The task is to find the biaxial strain in the (001) plane at which ZrHfO4 (P-4m2) has a maximum zone-centre phonon frequency without LO shift of 700.25 cm⁻¹, give or take 2.00 cm⁻¹. We use LDA in VASP and try one setting after another. Only -1.5, -0.75, 0, +0.75 and +1.5 % are available as settings for the runs, and any answer must be chosen from among them.

Our first calculation, at 0 %, yields 671.88 cm⁻¹. This is too low, but from a single run we cannot yet tell which way to go, so we make a second run at +0.75 %. It gives 667.97 cm⁻¹. The step went the wrong way. A run at -1.5 %, on the opposite side, gives 698.88 cm⁻¹. That result is close enough to the target, 700.25 cm⁻¹, and the search ends after three runs.

For reference, here are all of these runs again, in the order they were made.

| strain (%) | max. phonon at Γ, no LO shift (cm⁻¹) |
|---|---|
| 0 | 671.88 |
| 0.75 | 667.97 |
| -1.5 | 698.88 |